The task: find the share of In replaced by Ga that gives In2SbP (P-4m2) a lattice parameter a of 4.157 Å, within 0.010 Å. We calculate with PET-MAD-S 1.6 in UPET. Our data set gives results at 0, 25, 50, 75 and 100 % only.

We start at 0 %. The result is 4.371 Å.
The first run used a setting at one end of the range and gave a value that is too high. Only settings on one side remain. The next run therefore uses 50 %, which gives 4.213 Å.
We draw a straight line through the last two results. It hits the target near 68 %. We run at 75 %, the closest setting, and get 4.154 Å.
This lies within the tolerance of the target, so the search ends.